Step by step: matching a target refractive index at 589 nm with excitons among crystals of four elements

Among 11 crystals of four elements, we look for one whose refractive index at 589 nm with excitons comes to 1.990, allowing 0.020 either way. We calculate the refractive index at 589 nm with excitons with HSE06+BSE in VASP, one crystal at a time. The atomic positions and cell shapes come from an earlier relaxation with HSE06+D3.

For each candidate, the mean atomic mass is already available. The table below lists it.

```
candidate	structure	mean atomic mass (u)
TeH4CN2	P2_1/c	21.46
PbH9C3Cl	P2_1/m	20.55
H4SeCN2	P2_1/c	15.38
SiH9C3Cl	P2_1/m	7.76
AsPN2F4	Cm	26.24
H4CSN2	P-42_1m	9.51
H4SeCN2	Pmc2_1	15.38
SnH9C3Cl	P2_1/m	14.23
Mg2Al2Te2S3	P-3m1	50.44
ZrWMoO8	P3m1	45.36
H4CN2O	P2_1/c	7.51
```

Let us use what is already known about crystals of four elements. For these crystals, earlier results show that a higher mean atomic mass mostly comes with a higher refractive index at 589 nm with excitons, and this helps us decide which candidate to try. To begin, we calculate SiH9C3Cl and obtain a refractive index at 589 nm with excitons of 1.669. Too low, so next comes TeH4CN2 with a higher mean atomic mass of 21.46 u, giving 1.989. We can stop here: this crystal meets the target of 1.990.